Tuning the lattice parameter c of Rh5B4 (P6_3/mmc) by pressure

Runs with r2SCAN in VASP are used to pin down the pressure at which the lattice parameter c of Rh5B4 (P6_3/mmc) equals 19.964 Å, to within 0.030 Å. Worth bearing in mind that runs are limited to 0, 5, 10, 15 and 20 GPa.

Starting at 0 GPa, the result is 20.315 Å. Because pressure usually shortens the lattice parameters, and the current value is too high, 10 GPa is the setting to try next. It gives 19.954 Å. This meets the target of 19.964 Å to within the tolerance, and the search ends.